Locating a wanted minimum direct gap among crystals with the rock-salt structure

Which of 10 crystals with the rock-salt structure reaches a minimum direct gap of 3.297 eV, within 0.080 eV? To answer this, the minimum direct gap is calculated with HSE06@PBE in GPAW 26.7.0, one candidate after another. The crystal structures used in these calculations had previously been relaxed with PBE. Already known for each candidate is the mean atomic mass, which the following table lists.

| candidate | mean atomic mass (u) |
|---|---|
| TlCl | 119.91 |
| NaBr | 51.45 |
| CaSe | 59.52 |
| LiI | 66.92 |
| RbF | 52.23 |
| MgSe | 51.64 |
| BaSe | 108.15 |
| TlBr | 142.14 |
| SrS | 59.84 |
| SrSe | 83.30 |

For crystals with the rock-salt structure, earlier results indicate that a higher mean atomic mass mostly comes with a smaller minimum direct gap. This relation is used to direct the search.

The first candidate is SrSe, and its minimum direct gap is calculated to be 3.765 eV. With the value too high, the next choice is TlCl, which has a higher mean atomic mass of 119.91 u and gives 3.251 eV. This crystal is therefore the one that was sought, and the search ends here.